Out of 8 point defects in crystals that contain cadmium, we wanted the one whose defect formation energy is 1.089 eV, give or take 0.200 eV. Each candidate was calculated in turn with LDA, using VASP 6.6.1. Earlier calculations give the outward shift of the neighbours for every candidate, listed here:

| candidate | crystal structure | defect | mean outward shift of neighbours (Å) |
|---|---|---|---|
| CdCu2O4 | I4_1/amd | Cd vacancy, cell of 27 atoms | 0.084 |
| Mg2Zn3CdS6 | P3m1 | Zn vacancy (site 3 of 3), cell of 35 atoms | -0.067 |
| Cd3TeS2 | P3m1 | Cd vacancy (next to 1 S and 3 Te), −3% biaxial strain in the (0001) plane, cell of 23 atoms | -0.369 |
| ZnCd5O6 | P-3m1 | O vacancy (site 3 of 3), cell of 35 atoms | 0.012 |
| Lu2CdS4 | spinel | Lu vacancy, cell of 27 atoms | 0.018 |
| Cd2TeS | P3m1 | Cd vacancy (next to 3 S and 1 Te), cell of 35 atoms | -0.082 |
| MgZn2CdO4 | P3m1 | Zn-on-Cd antisite, cell of 32 atoms | -0.174 |
| MgZnCdHgTe4 | I-4 | Zn-on-Mg antisite, cell of 32 atoms | -0.122 |

The choice is guided by earlier results for point defects in crystals that contain cadmium: in those, a larger outward shift of the neighbours mostly came with a higher defect formation energy.

1. The first candidate is the Lu vacancy in Lu2CdS4, and its defect formation energy comes out at 9.338 eV.
2. Too high, so the next choice is a crystal whose outward shift of the neighbours is smaller. That is the Cd vacancy in Cd3TeS2, at -0.369 Å, and it comes out at 1.064 eV.

At 1.064 eV, the result for the Cd vacancy in Cd3TeS2 is within the tolerance, and the search stops after two runs.